Target: a density of 4.650 g/cm³ for Al2InN3 (Cmc2_1), with a tolerance of 0.010 g/cm³. The setting to vary is the biaxial strain in the (001) plane, and the calculations use PBE in CP2K. Only the settings -2, -1, 0, +1 and +2 % are available, so the search is limited to these values.

We start at 0 % and get 4.781 g/cm³. The current value is too high. From physics, stretching a crystal usually lowers its density. That points us to +1 %, and the run gives 4.713 g/cm³.

From the last two runs, a linear estimate points to +1.9 %. Rounding to the nearest available setting, we run at +2 % and obtain 4.649 g/cm³. That is within the tolerance, and the search ends after three runs.